Looking through crystals of space group P3m1 for the right volume per atom

The task is to pick out, from 10 crystals of space group P3m1, one with a volume per atom of 24.92 Å³ within 1.00 Å³. The candidates are calculated singly with RPBE in SIESTA 5.4.2. Below is the mean atomic mass for every candidate, known before the search starts.

| candidate | mean atomic mass (u) |
|---|---|
| CuAg2Bi | 122 |
| Ga3SbAsP | 73 |
| MgCdSe2 | 74 |
| ZnCdO2 | 52 |
| GaIn2Sb3 | 111 |
| In3SbAsP | 95 |
| Al2GaAs2N | 48 |
| Rb5Au3 | 127 |
| AlBP2 | 25 |
| CdPbTeSe | 132 |

In earlier results for crystals of space group P3m1, those with a higher mean atomic mass have tended to show a larger volume per atom, and we use that to choose the next candidate. The first candidate is CdPbTeSe, and it gives 41.12 Å³. To bring the value down to the target, we chose a crystal with a lower mean atomic mass, namely MgCdSe2 at 74 u. The result is 29.37 Å³. Drawing a straight line through the two latest results, the target should sit at a mean atomic mass of roughly 52 u. Among those left, ZnCdO2 is nearest at 52 u. Its result is 14.76 Å³. From the last two points, a straight line suggests a mean atomic mass of about 67 u. We picked Ga3SbAsP, the closest remaining candidate at 73 u, and got 26.05 Å³. After four runs, we have not found the crystal we were looking for. The results and the search rule point to a mean atomic mass between 52 u and 73 u, aiming at 24.92 Å³, yet no candidate left to try has a value there. Of everything computed, Ga3SbAsP came closest with 26.05 Å³.